**Crystals of space group R3m that contain selenium selected by their elastic constant C44**

One by one, 11 crystals of space group R3m that contain selenium are calculated with PET-OMat-S in UPET, with the goal of finding an elastic constant C44 of 18 GPa within 1 GPa. Each candidate's volume per atom is known from earlier calculations. These values are shown below.

```
candidate     volume per atom (Å³)
MgGeSeS                       20.8
MnCd4Te4Se                    34.1
Mg2Hg6Te6SeS                  34.0
TiSn3Se4S4                    25.1
Mg3HgTe3Se                    33.2
MgCd4Se5                      29.3
MnCuTeSe                      20.0
Hg5Te4Se                      35.8
Mg2Zn5CdSe8                   25.2
MgZn4Te2Se3                   26.7
CaMgTeSe                      26.6
```

Among crystals of space group R3m that contain selenium, a larger volume per atom has mostly gone together with a lower elastic constant C44 in earlier results, and the search makes use of this.

1. The search starts with CaMgTeSe, whose elastic constant C44 is found to be 28 GPa.
2. This is too high, so a crystal with a larger volume per atom is chosen next: Hg5Te4Se, with a volume per atom of 35.8 Å³. It gives 12 GPa.
3. Fitting a straight line to the last two results places the target at a volume per atom of about 32.4 Å³. Among those left, Mg3HgTe3Se with 33.2 Å³ comes closest, and the calculation returns 11 GPa.
4. The value for Mg3HgTe3Se went away from the target rather than toward it. Clearly the volume per atom is not the whole story, and the search continues. Being below the target, this result leads us to MgZn4Te2Se3, which has a smaller volume per atom of 26.7 Å³. The calculation returns 17 GPa.

This crystal is therefore the one being looked for, and the search stops.